## A screen of crystals of space group P2/m that contain tungsten for a target density

Using EAM in LAMMPS 22 Jul 2025, we went through 12 crystals of space group P2/m that contain tungsten one candidate at a time, looking for one with a density of 18.98 g/cm³, within 0.30 g/cm³. We start from the mean atomic mass, known in advance for all candidates:

| candidate | mean atomic mass (u) |
|---|---|
| TaW7 | 183.48 |
| AlAgPt2W12 | 170.69 |
| WMo5 | 110.60 |
| TiTa2W3 | 160.21 |
| TaW5 | 183.36 |
| WMo | 139.90 |
| AgW3 | 164.85 |
| AlW7 | 164.23 |
| AlWMo2 | 100.68 |
| TaW6Mo | 172.49 |
| Ta7W | 181.31 |
| TaW2Mo | 161.15 |

In earlier results for crystals of space group P2/m that contain tungsten, candidates with a higher mean atomic mass mostly also had a higher density, so we let the mean atomic mass steer the search.

We begin with AgW3, whose density comes out at 16.46 g/cm³.

Being below the target, this calls for a candidate with a higher mean atomic mass. TaW7, at 183.48 u, gives 18.97 g/cm³.

That result lies within the tolerance, which makes this crystal the one sought. The search took two runs in total.